Screening films with (11-20) faces for a given surface energy

The task is to find, among 11 films with (11-20) faces, a crystal whose surface energy is 0.79 J/m² within 0.06 J/m². Calculations with PBEsol in Quantum ESPRESSO 7.5 treat one candidate after another.

The table lists the mean nearest-neighbour distance of every candidate, taken from earlier calculations.

| candidate | crystal structure | film | mean nearest-neighbour distance (Å) |
|---|---|---|---|
| MgSiN2(11-20) | R-3m | 5.7 Å | 1.8402 |
| Ba2N(11-20) | R-3m | 3.9 Å | 2.4793 |
| AlGaIn2N4(11-20) | R3m | 8.3 Å | 1.9570 |
| MgReN2(11-20) | P6_3/mmc | 4.3 Å | 1.9232 |
| Zn3BeSeS3(11-20) | R3m | 5.6 Å | 2.2023 |
| Al2O3(11-20) | R-3c | 9.5 Å | 1.8299 |
| MgSnO3(11-20) | R-3 | 5.3 Å | 2.0018 |
| CaAlInO4(11-20) | R3m | 6.8 Å | 1.9618 |
| SrBi2O6(11-20) | P-31m | 11.2 Å | 2.1235 |
| MgCdSe2(11-20) | R3m | 8.5 Å | 2.5464 |
| BaSi2(11-20) | P6/mmm | 6.2 Å | 2.7343 |

The choice of candidate follows a pattern seen earlier for films with (11-20) faces. Where the mean nearest-neighbour distance is larger, the surface energy is mostly lower.

We begin with Al2O3(11-20). Its surface energy comes out as 2.14 J/m².

The last value is too high. A larger mean nearest-neighbour distance points to Ba2N(11-20), at 2.4793 Å, which gives 0.22 J/m².

A straight line through the last two results puts the target at a mean nearest-neighbour distance of about 2.2865 Å. Of the remaining candidates, Zn3BeSeS3(11-20) comes nearest, with 2.2023 Å, and it gives 0.48 J/m².

The last two results, joined by a straight line, reach the target at a mean nearest-neighbour distance of about 1.8720 Å. Next comes MgSiN2(11-20), the closest left at 1.8402 Å, which gives 1.99 J/m².

Based on a straight line through the last two values, the target lies at a mean nearest-neighbour distance of approximately 2.1280 Å. The closest candidate not yet calculated is SrBi2O6(11-20), at 2.1235 Å, and its result is 1.01 J/m².

No crystal meeting the condition was found in five runs. Taken together with the guiding rule, the results narrow the wanted mean nearest-neighbour distance to the interval between 2.1235 Å and 2.2023 Å. The untried candidates all lie outside it, so the search ends. The closest value obtained was 1.01 J/m², for SrBi2O6(11-20).